Screening crystals of two elements by effective electron mass

There are 9 crystals of two elements to choose from, and the one wanted has an effective electron mass of 0.760 mₑ, to within 0.020 mₑ. Its effective electron mass is found by calculations with rVV10 in the unnamed code, done for one candidate after another. For each candidate, the minimum direct gap has been calculated before, and the values are given in the table below.

```
candidate  structure  minimum direct gap (eV)
PbBr2         P6_3mc                    2.241
TlF        rock salt                    1.914
CaO        rock salt                    3.968
HgI2        P4_2/nmc                    0.780
PtS2       CdI2 type                    0.689
Se2C            Pnma                    1.925
CO2             Pnma                    6.355
CF4             C2/c                    9.071
SiS2       CdI2 type                    1.892
```

Earlier results for crystals of two elements show that those with a larger minimum direct gap mostly also have a larger effective electron mass. This was used to guide the choice of candidates.

1. The search starts with SiS2, which gives 0.380 mₑ.
2. This is too low, so the next candidate has a larger minimum direct gap: CO2, with 6.355 eV. It gives 0.753 mₑ.

Since this lies within the tolerance, this crystal is the one being searched for.